Finding a set Fermi velocity among crystals that contain copper

This entry searches 9 crystals that contain copper for one with a Fermi velocity of 5.6 ×10⁵ m/s, within 0.3 ×10⁵ m/s. Candidates are calculated one by one with LDA in VASP. The crystal structures come from an earlier relaxation with PBE.

Candidates and their known mean atomic mass:

| candidate | structure | mean atomic mass (u) |
|---|---|---|
| AlCu | R-3m | 45.3 |
| CuAuSn2 | P-3m1 | 124.5 |
| InCuPd | P3m1 | 94.9 |
| MnCoCuPd | Pmm2 | 71.0 |
| CuSe | NiAs type | 71.3 |
| CuAu | P4/mmm | 130.3 |
| NiCuAgSn | F-43m | 87.2 |
| InCuAuSb | P3m1 | 124.3 |
| Ta2AlCu | Pmmm | 113.1 |

Trend for crystals that contain copper: higher mean atomic mass, mostly higher Fermi velocity. Used to guide the search. First candidate: InCuAuSb, with 9.5 ×10⁵ m/s. That is too high. So the next candidate has a lower mean atomic mass: NiCuAgSn, with 87.2 u. It gives 8.1 ×10⁵ m/s. Above the target. A lower mean atomic mass is needed, so MnCoCuPd comes next, with 71.0 u. Its result is 2.6 ×10⁵ m/s. Linear estimate: a mean atomic mass of about 79.8 u. Nearest remaining candidate: CuSe, with 71.3 u. Result: 5.4 ×10⁵ m/s. This is the one that was looked for, with the target of 5.6 ×10⁵ m/s met.